## Finding the pressure that gives SiSn (I-4m2) a chosen lattice parameter a

In this part I wanted to find out at which pressure the lattice parameter a of SiSn (I-4m2) reaches 5.27 Å, within 0.01 Å. To answer this I ran calculations with PBE in the unnamed code. Runs were possible only at 0, 1.5, 3 and 6 GPa, so I had to choose from these values.

My first run, at 1.5 GPa, gave 5.33 Å. Because pressure usually shortens the lattice parameters, and my value was too high, I tried 6 GPa next and obtained 5.25 Å. Since the results at 1.5 GPa and 6 GPa were on either side of the target, my next run was at 3 GPa, in between. The result was 5.30 Å. Neither 3 GPa nor 6 GPa gives a result within the tolerance of the target, although the target of 5.27 Å lies between their results and the two settings are neighbours. The best I could get was 5.25 Å with 6 GPa. A straight line between the two results reaches the target at roughly 4.8 GPa.

The runs I made, listed in the same order as I did them, are shown in this table.

```
pressure (GPa),a (Å)
1.5,5.33
6,5.25
3,5.30
```